At which biaxial strain in the (111) plane does the band gap of AgCl (rock salt) reach 2.31 eV, within 0.01 eV? To answer this, we ran HSE06@PBE calculations in GPAW. For the structures, we relied on a prior relaxation with PBE. We only have calculations at -3, -2, -1 and 0 %, so those are the settings to choose from.

Starting at -1 %, we get 2.34 eV. That is too high, and one run doesn't show which way to go, so a second run follows at 0 %. It gives 2.36 eV.

The last step went the wrong way, so the next run is on the other side, at -2 %. It gives 2.30 eV. This lands within the tolerance around the target of 2.31 eV, so no further runs are needed. An interpolation between the runs puts the exact value of 2.31 eV at about -1.75 %.

The table below lists every run from the text above, from first to last.

| strain (%) | band gap (eV) |
|---|---|
| -1 | 2.34 |
| 0 | 2.36 |
| -2 | 2.30 |